## Biaxial strain in the (001) plane as a means of setting the minimum direct gap of LiLaTiO4 (P4/nmm)

At which biaxial strain in the (001) plane does the minimum direct gap of LiLaTiO4 (P4/nmm) reach 2.433 eV, within 0.005 eV? This was determined by PBE calculations in VASP. Only the following settings can be computed: -2.25, -1.5, -0.75 and 0 %.

At 0 %, the initial calculation yields 2.411 eV. With the first run at the outermost setting and its value too low, only settings on the opposite side are left to consider. The next run, at -0.75 %, gives 2.434 eV. This agrees with the target of 2.433 eV within the tolerance, and the search ends after two runs.